Control of volume per atom in InN (zinc blende) by share of In replaced by Ga

The task is to determine the share of In replaced by Ga at which the volume per atom of InN (zinc blende) reaches 13.2 Å³, within 0.2 Å³. This is addressed by calculations with PET-OMat-S in UPET. Only the following settings can be evaluated: 0, 25, 50, 75 and 100 %.

The starting point is 50 %. The result there is 13.8 Å³.

With the value too high and only one run available, the correct direction is unknown. A run at 25 % gives 14.9 Å³.

The linear estimate based on the last two runs is approximately 64 %. The closest setting that can be used is 75 %, and it yields 12.8 Å³.

No setting is found. The target of 13.2 Å³ falls between the results of 50 % and 75 %, which are adjacent settings, and neither is within the tolerance. The result for 75 %, 12.8 Å³, is the closer of the two. Linear interpolation gives about 65 % as the setting that would meet the target.